### The band gap across crystals of four elements: looking for a given value

Among 10 crystals of four elements, one with a band gap of 7.20 eV is wanted. Results within 0.10 eV count as a match. The band gap comes from HSE06@PBE calculations in GPAW 26.7.0, done for one candidate after another. The structures used here come from an earlier relaxation with LDA. The mean atomic mass does not need to be calculated. The table lists it for every candidate.

| candidate | structure | mean atomic mass (u) |
|---|---|---|
| KTlTeCl6 | F-43m | 64.9 |
| KLiPb2Cl6 | P4/mmm | 67.3 |
| MgZnSn2O6 | R3 | 42.3 |
| ZrSiGe2O8 | Cmm2 | 32.7 |
| AlGa6InAs8 | I-42m | 72.5 |
| Zr2SnPbO6 | Pmm2 | 60.4 |
| CaMgSi2O6 | C2/c | 21.7 |
| YBiTeO2 | I4mm | 91.5 |
| LaLu2YO6 | P-3m1 | 67.4 |
| Sr2TaBiO6 | I4/m | 66.1 |

We use a trend to guide the search. For crystals of four elements, earlier results link a higher mean atomic mass to a smaller band gap in most cases. The first crystal to be calculated is MgZnSn2O6. It gives 4.09 eV. Since the value is too low, the search moves to a lower mean atomic mass. The next candidate is CaMgSi2O6, with 21.7 u. It gives 7.25 eV. The result lies within the tolerance. This crystal is the answer, found after two runs.